I ask at which pressure the band gap of SiGe3O8 (Immm) reaches 2.08 eV, within 0.01 eV, and answer this with LDA calculations in GPAW. The geometries come from an earlier relaxation with PBEsol, not from the method used for the properties. Only the settings 0, 1.5, 3, 4.5 and 6 GPa could be computed, so the answer has to be chosen from among them.

At 0 GPa, the first calculation yields 2.00 eV. I began at an extreme of the setting range and obtained a value below the target. That left settings on one side only, and I continued with 1.5 GPa, which yielded 2.07 eV. This matches the target of 2.08 eV within the tolerance, so I stopped the search after two runs.